The aim is to find the biaxial strain in the (110) plane at which the density of Lu3InC (Pm-3m) reaches 9.788 g/cm³ within 0.020 g/cm³. Each run uses PET-OMat-S in UPET. Only the settings -0.8, 0, +0.8 and +1.6 % are available for calculation.

Run 1 is at 0 % and gives 9.908 g/cm³. The last result was too high. The relevant physical fact is that stretching a crystal usually lowers its density. Accordingly, +1.6 % was chosen next. This run gave 9.658 g/cm³. The last two runs, joined by a straight line, point to about +0.77 %. The closest available setting, +0.8 %, gives 9.783 g/cm³. The target is met within the tolerance. The search ends with this run.

Every run described above appears in the table below, listed in the order it was made.

```json
[
  {"strain (%)": 0, "density (g/cm³)": 9.908},
  {"strain (%)": 1.6, "density (g/cm³)": 9.658},
  {"strain (%)": 0.8, "density (g/cm³)": 9.783}
]
```